Our task is to find, among 15 crystals of space group P-3m1 that contain sulfur, a crystal whose maximum zone-centre phonon frequency without LO shift equals 242.9 cm⁻¹ within 9.0 cm⁻¹. Calculations with PBEsol in VASP are carried out for one candidate at a time.

We begin from the values of bulk modulus found in earlier calculations, which are given for each candidate in the table.

\begin{tabular}{lr}
\hline
candidate & bulk modulus (GPa) \\
\hline
Sn3SeS2 & 59.4 \\
Mg2SnS3 & 72.1 \\
CdPb2Te2S & 53.5 \\
MgPb2SeS2 & 62.6 \\
BaCa2S3 & 54.8 \\
AlInCu2S4 & 73.6 \\
Sn3Se2S & 57.9 \\
Ca2MgS3 & 66.6 \\
Sr3SeS2 & 50.4 \\
Ge3SeS2 & 70.4 \\
La2SO2 & 107.9 \\
CdPb2S3 & 67.4 \\
In3Te2S & 50.9 \\
Bi2SO2 & 106.8 \\
Ge3Se2S & 68.2 \\
\hline
\end{tabular}

The choice is guided by a tendency seen in earlier results for crystals of space group P-3m1 that contain sulfur: a higher bulk modulus mostly goes with a higher maximum zone-centre phonon frequency without LO shift.

The first calculation, for Sn3Se2S, yields a maximum zone-centre phonon frequency without LO shift of 199.1 cm⁻¹. The value lies below the target, which points to a crystal with a higher bulk modulus. For CdPb2S3, with 67.4 GPa, the result is 244.1 cm⁻¹. This crystal is therefore the one sought, and the search ends here.